# Finding the right pressure for the minimum direct gap of KI (rock salt)

The question was at which pressure the minimum direct gap of KI (rock salt) reaches 3.82 eV, to within 0.03 eV. I've tried to answer it with LDA (VWN) calculations in FLEUR MaX-R8.1. The crystal structures themselves come from an earlier relaxation with PBEsol. The calculations can only be run at 0, 1, 2, 3 and 4 GPa.

At 0 GPa, the starting point, the result was 3.66 eV.

The opening run took the setting at one limit of the range and fell short. Every remaining candidate therefore lay on one side, and 1 GPa came next, giving 3.83 eV. That falls within the tolerance, so no further runs were needed.